Matching the density of Si4Ge5Sn (Imm2) to a target through the biaxial strain in the (001) plane

At which biaxial strain in the (001) plane does the density of Si4Ge5Sn (Imm2) reach 4.435 g/cm³, within 0.009 g/cm³? Calculations with PET-OMAD-S in UPET answer this. Runs are available only at -2, -1, 0, +1 and +2 %.

The run at 0 % comes first and gives 4.392 g/cm³. With the value too low and given that stretching a crystal usually lowers its density, the search continues at −1 %: 4.438 g/cm³.

This lies close enough to the target of 4.435 g/cm³, and the search is complete after two runs. Interpolation between the runs gives about −0.93 % for exactly 4.435 g/cm³.